Among 10 crystals that contain indium, one with a shear modulus of 51.78 GPa, within 5.00 GPa, was to be found. Candidates were calculated one at a time with r2SCAN+D3(BJ) in the unnamed plane-wave code. For each candidate the formation energy was known beforehand from earlier calculations, as shown in the following table.

```
candidate           formation energy (eV/atom)
Al3Ga2InAs6 (P31m)                     −0.4992
ScInN2 (R-3m)                          −1.1084
LuInCu2O4 (P-3m1)                      −1.9487
Al3Ga2InN6 (P31m)                      −1.0564
Sc3Ga2InN6 (R3)                        −1.1903
In2AsP (R3m)                           −0.3586
InGeTe3 (P-31m)                        −0.2681
In2TeSe (R3m)                          −0.5395
YSc2InN4 (I4/mmm)                      −1.5665
Sc3In2N5 (I4/mmm)                      −1.3433
```

Among crystals that contain indium, earlier results indicate that the shear modulus is mostly lower where the formation energy is higher. This served as a guide in the search.

A value of 130.02 GPa was obtained for YSc2InN4, the first candidate. To bring the result down, In2TeSe was taken next, as its formation energy of −0.5395 eV/atom is higher. It gave 14.06 GPa. By a linear estimate through the last two results, the target lies at a formation energy of about −0.8736 eV/atom. Among the remaining candidates, Al3Ga2InN6 is closest, at −1.0564 eV/atom, and gave 108.21 GPa. No crystal meeting the criteria was identified in three runs. A formation energy in the range −1.0564 eV/atom to −0.5395 eV/atom is indicated by the results and by the rule used for the search, but no candidate that has not yet been tried lies in that range. The best result, 14.06 GPa, was obtained for In2TeSe.